Screening of crystals of four elements for a target maximum zone-centre phonon frequency without LO shift

Among 13 crystals of four elements, we seek a crystal whose maximum zone-centre phonon frequency without LO shift equals 683.8 cm⁻¹ to within 20.0 cm⁻¹. Candidates are calculated one after the other with SevenNet-l3i5, using SevenNet 0.13.0.

The volume per atom of each candidate is known from earlier calculations and is listed in the following table.

```
candidate           volume per atom (Å³)
Cd2AuPtPb2 (F222)                   24.1
TiTaGe2O6 (Fm-3m)                   12.4
Hf3Co3SiGe2 (P-6)                   15.0
Ba3CdP2O (P4/mmm)                   32.7
SrCaSn2O6 (Imm2)                    13.4
Cu2HgSiO4 (Pmn2_1)                  12.6
CsRbGeF6 (P3m1)                     18.9
SrAl2SnO6 (P4/mmm)                  10.7
Sr3ScNbO7 (I4mm)                    14.8
Hf2TiTaO8 (Pmm2)                    10.9
La2FeSiO6 (P-1)                     11.6
YAlGa2O6 (R3)                       10.8
KLiTa2O6 (R32)                      12.4
```

For crystals of four elements, previous calculations indicate that the maximum zone-centre phonon frequency without LO shift is mostly lower where the volume per atom is larger. The candidates are selected on this basis.

The search begins with Cu2HgSiO4. Its maximum zone-centre phonon frequency without LO shift is 886.1 cm⁻¹. Being above the target, the result points to a crystal with a larger volume per atom. For CsRbGeF6, with 18.9 Å³, the calculation gives 552.5 cm⁻¹. A straight line through the two latest results reaches the target at a volume per atom near 16.4 Å³. With 15.0 Å³, Hf3Co3SiGe2 is the nearest remaining candidate and gives 355.5 cm⁻¹. The result for Hf3Co3SiGe2 moved away from the target, contrary to the rule of thumb, so the volume per atom alone does not determine the outcome. The search continues. Being below the target, the result points to a crystal with a smaller volume per atom. For SrCaSn2O6, with 13.4 Å³, the calculation gives 693.0 cm⁻¹. This crystal is therefore the one sought, and the search ends.